How to search crystals of space group Imm2 that contain phosphorus for a target shear modulus

We have 8 crystals of space group Imm2 that contain phosphorus, and we want to find one with a shear modulus of 37.76 GPa, within 0.60 GPa. The shear modulus is calculated with PET-MAD-S 1.6+D3(BJ) in UPET, one candidate at a time. Earlier calculations give us the formation energy of every candidate. These values are collected in the following table.

```json
[
  {"candidate": "Ga3SbAsP", "formation energy (eV/atom)": -0.347},
  {"candidate": "TaNbP2", "formation energy (eV/atom)": -1.106},
  {"candidate": "In7P6N", "formation energy (eV/atom)": -0.280},
  {"candidate": "Al5SbAs3P", "formation energy (eV/atom)": -0.516},
  {"candidate": "In3AsP2", "formation energy (eV/atom)": -0.362},
  {"candidate": "In5As3P2", "formation energy (eV/atom)": -0.363},
  {"candidate": "In3SbAsP", "formation energy (eV/atom)": -0.280},
  {"candidate": "Al3SbAsP", "formation energy (eV/atom)": -0.461}
]
```

Let us use what is already known about crystals of space group Imm2 that contain phosphorus. For these crystals, earlier results show that a higher formation energy mostly comes with a lower shear modulus, and this helps us decide which candidate to try.

1. The first candidate is In3AsP2. Its shear modulus comes out as 27.71 GPa.
2. Too low, so next comes Al3SbAsP with a lower formation energy of -0.461 eV/atom, giving 36.91 GPa.
3. A straight line through the last two results puts the target at a formation energy of about -0.470 eV/atom. Of the candidates left, Al5SbAs3P comes nearest, with -0.516 eV/atom, and it gives 38.10 GPa.

That is within the tolerance, which means we have found the crystal we wanted.